A screen of crystals of space group P3m1 by effective electron mass

Among 10 crystals of space group P3m1, the question is which has an effective electron mass of 0.208 mₑ, within 0.020 mₑ. To answer it, candidates are calculated in turn with PBE+D3(BJ) in Quantum ESPRESSO.

Values of the band gap for all candidates, known from earlier calculations, are given here.

| candidate | band gap (eV) |
|---|---|
| Ga4SeS3 | 1.38 |
| Zn2BrCl3 | 3.22 |
| CaPb2I6 | 2.34 |
| Cd6SeS5 | 0.74 |
| AlGaSeS | 1.22 |
| Mg2IBr3 | 3.03 |
| Bi2Te2ICl | 1.00 |
| Al4SeS3 | 1.29 |
| AlGaTl2Se3S | 0.32 |
| In4SeS3 | 0.65 |

Earlier data on crystals of space group P3m1 show a tendency that helps here. Those with a larger band gap mostly also have a larger effective electron mass, and the next candidate is chosen accordingly.

The search starts with In4SeS3, which gives 0.120 mₑ. The value is too low. A larger band gap should help, so AlGaSeS (1.22 eV) is next. Its result is 0.539 mₑ. A linear estimate through the last two results gives a band gap of about 0.77 eV. Next is Cd6SeS5, with 0.74 eV, the closest among the remaining candidates. The result is 0.108 mₑ. The last two points, on a straight line, reach the target at a band gap near 0.85 eV. The nearest candidate still untried is Bi2Te2ICl (1.00 eV), which gives 0.221 mₑ. The search ends with this crystal, after four runs.